## Choosing the biaxial strain in the (010) plane for a target band gap in Bi2Sb2Te3S3 (Cm)

We want to know at what biaxial strain in the (010) plane the band gap of Bi2Sb2Te3S3 (Cm) comes to 0.20 eV, give or take 0.01 eV. To find out, we run LDA in CP2K 2026.2. Before running these calculations, we relaxed all structures with PBE+D3(BJ). The settings we are able to run are -2, -1, 0, +1 and +2 %, and no others.

Our starting point is 0 %, with a result of 0.37 eV. We are above the target and do not yet know which way to go, so we also run at −1 %. That gives 0.29 eV.

The linear estimate from the last two runs is about −2.1 %. At −2 %, the nearest available setting, we get 0.20 eV. This value is close enough to the target, and we stop after three runs.